The search looked for a formation energy of -0.483 eV/atom, within 0.060 eV/atom, among 8 crystals that contain hafnium. Each candidate was calculated in turn in CP2K 2026.2 at the PBE level. Values of mean nearest-neighbour distance from earlier calculations were available for all candidates and are given below.

```
candidate     structure  mean nearest-neighbour distance (Å)
ZrHf2Pb3O9         Amm2                                 2.12
Hf2Nb2MoN5         I4mm                                 2.20
Hf5CN4             R-3m                                 2.26
Hf2SiGe            Pmmm                                 2.72
ZrHfCN              R3m                                 2.29
HfMo2N3            Immm                                 2.16
HfGeSn2O8          P2/m                                 2.02
HfSn3TeSe2S5         P1                                 2.62
```

In earlier results for crystals that contain hafnium, those with a larger mean nearest-neighbour distance tended to have a higher formation energy. Candidates were chosen with this in mind.

The search began with ZrHf2Pb3O9, which gave -2.575 eV/atom.

The result was too low, so a crystal with a larger mean nearest-neighbour distance was taken next: Hf2SiGe, whose mean nearest-neighbour distance is 2.72 Å. It gave -0.468 eV/atom.

This crystal matched the target of -0.483 eV/atom, and the search was ended after two runs.